The question here is at which share of V replaced by Cr the volume per atom of V (bcc) reaches 12.9 Å³, within 0.1 Å³. I answered it with AM05 calculations in VASP 6.6.1. The calculations can only be done at 0, 25, 50 and 75 %.

The search begins at 50 %. Here the result is 11.9 Å³.

The result is below the target. With only one run, the direction is not yet known. A second run at 0 % gives 12.9 Å³.

This meets the target of 12.9 Å³. The answer is 0 %, with 12.9 Å³. It took two runs in total.